We want the biaxial strain in the (001) plane that brings the volume per atom of TiTaNbCo9 (P4mm) to 12.012 Å³, with a tolerance of 0.020 Å³. To find it, we run calculations with PBE in GPAW at several settings. For this exercise, a calculation can be done at -2, -1, 0, +1 and +2 %, but not in between or beyond these values.

We start at 0 %. The result is 11.846 Å³.

The current value is too low, and stretching a crystal usually gives it more volume. Both together point to +1 % as the next setting. Running it gives 11.969 Å³.

We moved in the right direction, just not far enough. The next run, at +2 %, gives 12.089 Å³.

The search ends without a match. The target of 12.012 Å³ falls between +1 % and +2 %, two neighbouring settings, and neither is close enough. The better of them is +1 %, at 11.969 Å³. A straight line between their results crosses the target at about +1.4 %.